A screen of crystals of space group P-62m by elastic constant C33

Which of 11 crystals of space group P-62m has an elastic constant C33 of 191.5 GPa, within 9.0 GPa? The elastic constant C33 is calculated for one candidate at a time. The calculations use PBEsol in VASP.

Earlier calculations give the formation energy of each candidate. The table lists them.

```
candidate    formation energy (eV/atom)
Mg4AsBr5                        -1.2605
Pt2Si                           -0.6691
Mg4AsCl5                        -1.4608
Zr3Al3Cu2Rh                     -0.5924
NbWSi                           -0.4934
TaPdSi                          -0.6120
Ba2SrCl6                        -2.6053
Zr3Al3NiCu2                     -0.5396
CaCuP                           -0.7841
Mg4AsBr3Cl2                     -1.3457
InAg5                           -0.0499
```

The choice is guided by earlier results. In crystals of space group P-62m, the formation energy and the elastic constant C33 mostly rise together. A higher formation energy points to a higher elastic constant C33.

Start with Mg4AsBr3Cl2. The calculation gives 80.5 GPa. Too low. The next candidate needs a higher formation energy. That is Zr3Al3NiCu2, at -0.5396 eV/atom. Its result is 191.2 GPa. The value lies within the tolerance. The crystal we wanted has been found.